**Adjustment of thickness of a film with (111) faces to reach a target band gap in Cu2O (Pn-3m)**

Calculations with HSE03 in VASP are used to find the thickness of a film with (111) faces at which the band gap of Cu2O (Pn-3m) comes to 1.62 eV, to within 0.01 eV. The geometries were not optimized with the present method. They had been relaxed with PBE in advance. Calculations are available only at 5, 7.5, 10 and 12.5 Å.

The first run, at 12.5 Å, gives 1.51 eV.

A value that is too low at the very edge of the range leaves only one direction open. Accordingly, 7.5 Å is tried next, with a result of 1.62 eV.

This is within the tolerance of the target, and the search ends here.